Dependence of the volume per atom of BaS (rock salt) on biaxial strain in the (111) plane

Calculations with r2SCAN in GPAW 26.7.0 are used to find the biaxial strain in the (111) plane at which the volume per atom of BaS (rock salt) is 33.365 Å³, within 0.050 Å³. Within the present scheme, calculations are possible exclusively at -1.5, -0.75, 0, +0.75 and +1.5 %.

The first run, at +0.75 %, gives 33.640 Å³. The current value is too high. It is known that stretching a crystal usually gives it more volume. The search therefore moves to -0.75 %, which yields 33.092 Å³.

A linear estimate from the last two runs gives about 0.00 %. Since 0 % is the nearest available setting, it is used next, yielding 33.367 Å³. With this result inside the tolerance, the search ends.